**GaN (wurtzite): the biaxial strain in the (0001) plane that gives the wanted in-plane stress**

The biaxial strain in the (0001) plane at which the in-plane stress of GaN (wurtzite) reaches 3.01 GPa, within 0.40 GPa, is sought by calculations with Stillinger-Weber in LAMMPS. Calculations are available for -1, -0.5, +0.5 and +1 % only.

At -1 %, the first run yields -4.16 GPa.
It is known that more stretching needs more tensile stress. As the current value is too low, +0.5 % is run next and gives 2.04 GPa.
The direction was correct, though the target was not yet reached. At +1 %, further along, 4.04 GPa is obtained.
The target of 3.01 GPa falls between the results for +0.5 % and +1 %, which are adjacent settings, yet neither result is within the tolerance. +0.5 % comes closest, at 2.04 GPa. A straight line between the two results gives about +0.74 %.